Share of Al replaced by Ga as a control on the maximum zone-centre vibration frequency of AlBPN (P3m1)

At which share of Al replaced by Ga does the maximum zone-centre vibration frequency of AlBPN (P3m1) come to 831.5 cm⁻¹, within 2.0 cm⁻¹? Calculations with PBE in VASP 6.6.1 are used to answer this. The available settings were limited to 0, 33.3, 66.7 and 100 %.

With the setting at 100 %, the first result is 858.6 cm⁻¹. A value above the target came from the very first run, which used an extreme setting. Only the settings on the opposite side are left, and 33.3 % is tried next, giving 839.4 cm⁻¹. The last two runs, joined by a straight line, point to about 6 %. The run is made at 0 %, the nearest available setting, with a result of 827.0 cm⁻¹. The search ends without a match. Settings 0 % and 33.3 % are neighbours and their results bracket 831.5 cm⁻¹, yet both fall outside the tolerance. Of the two, 0 % comes closest at 827.0 cm⁻¹. Linear interpolation puts the target at about 12 %.